Screening crystals that contain sulfur for a given maximum zone-centre phonon frequency without LO shift

The aim is to find, among 9 crystals that contain sulfur, a crystal whose maximum zone-centre phonon frequency without LO shift is 288.8 cm⁻¹ within 9.0 cm⁻¹. Each candidate is calculated in turn with PBE+D3(BJ) in VASP 6.6.1.

From earlier calculations, the volume per atom of every candidate is already known.

\begin{tabular}{lr}
\hline
candidate & volume per atom (Å³) \\
\hline
Mg2SiSe6S (R3) & 23.14 \\
ZrSnSe2S2 (Pm) & 24.04 \\
Al2SeS (R3m) & 22.91 \\
LuBiS2O (P4/nmm) & 20.69 \\
ZrHfSeS3 (Pm) & 22.40 \\
WMoS4 (P-3m1) & 17.34 \\
As2Te2S (R3m) & 24.05 \\
LiBS2 (R3m) & 14.64 \\
HfMoS4 (P2/m) & 18.69 \\
\hline
\end{tabular}

The choice rests on earlier results for crystals that contain sulfur, in which a larger volume per atom mostly comes with a lower maximum zone-centre phonon frequency without LO shift. First up is LuBiS2O, with a result of 524.6 cm⁻¹. The result is too high. Next is As2Te2S, whose volume per atom is larger at 24.05 Å³, and it gives 230.7 cm⁻¹. By a straight line through the last two results, the target lies at a volume per atom of roughly 23.39 Å³. Next is Mg2SiSe6S (23.14 Å³), with a result of 469.3 cm⁻¹. The last two results, joined by a straight line, suggest a volume per atom of about 23.83 Å³. Among the remaining crystals, ZrSnSe2S2 at 24.04 Å³ is closest. It gives 318.4 cm⁻¹. Going by the results so far and the rule that guided the search, the wanted crystal should have a volume per atom between 24.04 Å³ and 24.05 Å³. None of the untried candidates lies in that range, so the search ends here. The closest result came from ZrSnSe2S2, with 318.4 cm⁻¹.